Finding a crystal with a chosen effective hole mass among crystals of four elements

The aim is to find, among 14 crystals of four elements, one whose effective hole mass comes to 2.057 mₑ, within 0.070 mₑ. I ran PBE in CP2K 2026.2 for one candidate at a time. Before these calculations, the crystal structures were relaxed with r2SCAN. Earlier calculations give the minimum direct gap for all candidates. I list them below.

| candidate | structure | minimum direct gap (eV) |
|---|---|---|
| CaHf2SnO6 | Amm2 | 3.348 |
| SiGeSnTe6 | Cc | 0.496 |
| Ba2NbBiO6 | I4/m | 2.192 |
| Al3Ga3Sb4As2 | Cm | 0.427 |
| AlGaBN3 | P3m1 | 3.399 |
| Mg2SiGeO6 | R3 | 4.889 |
| Ba2TiSnO6 | Fm-3m | 2.864 |
| Ti2SnPbO6 | P4/mmm | 1.089 |
| LaMgScO4 | I4mm | 2.892 |
| Zr2TiPb3O9 | Amm2 | 2.877 |
| LiScAg2Cl6 | Fm-3m | 1.716 |
| MgSc2PbO6 | Imm2 | 0.677 |
| Hf2TaAlO8 | I-4 | 3.756 |
| K3NaTe2O6 | P-3 | 3.797 |

I chose candidates using a trend from earlier results for crystals of four elements. Within this group, a larger minimum direct gap is mostly accompanied by a larger effective hole mass.

1. I started with Al3Ga3Sb4As2, whose effective hole mass came out as 0.131 mₑ.
2. Since the result was too low, the next candidate needed a larger minimum direct gap. I chose K3NaTe2O6, with 3.797 eV, and got 2.048 mₑ.

That matches the target of 2.057 mₑ within the tolerance, which makes this crystal the one sought. The search took two runs.